## Candidates among films with (11-20) faces that contain arsenic for a chosen surface energy

The search covers 12 films with (11-20) faces that contain arsenic, and ends when a candidate with a surface energy of 0.52 J/m², within 0.02 J/m², is found. Each PET-OMat-S+D3(BJ) calculation is done in UPET.

Earlier calculations give the following mean nearest-neighbour distance for the candidates:

\begin{tabular}{lrrr}
\hline
candidate & crystal structure & film & mean nearest-neighbour distance (Å) \\
\hline
Ga4InSbAs4(11-20) & R3m & 6.2 Å & 2.5022 \\
AlIn4Sb3As2(11-20) & R3m & 4.5 Å & 2.6544 \\
Al2AsP(11-20) & R3m & 9.9 Å & 2.3647 \\
Ga2In3As5(11-20) & R3m & 6.3 Å & 2.5370 \\
Al3In2AsP4(11-20) & R3m & 6.0 Å & 2.3892 \\
Ga3AsP2(11-20) & P3m1 & 5.8 Å & 2.3677 \\
In2SbAs(11-20) & P3m1 & 6.7 Å & 2.7012 \\
GaInSbAs(11-20) & R3m & 6.5 Å & 2.5583 \\
Al2GaAsP2(11-20) & P3m1 & 5.9 Å & 2.3597 \\
CaBe2As2(11-20) & P-3m1 & 7.6 Å & 2.3552 \\
GaInBiAs(11-20) & R3m & 6.7 Å & 2.5870 \\
Ga2In3Sb2As3(11-20) & R3m & 6.6 Å & 2.5976 \\
\hline
\end{tabular}

Among films with (11-20) faces that contain arsenic, a larger mean nearest-neighbour distance has mostly gone with a lower surface energy in earlier results. The search uses this to pick the next candidate.

The first candidate is CaBe2As2(11-20), with a surface energy of 0.98 J/m². Too high, so AlIn4Sb3As2(11-20) is chosen next for its larger mean nearest-neighbour distance of 2.6544 Å. Its result is 0.52 J/m². This crystal is therefore the one that was looked for, and no further candidates need checking.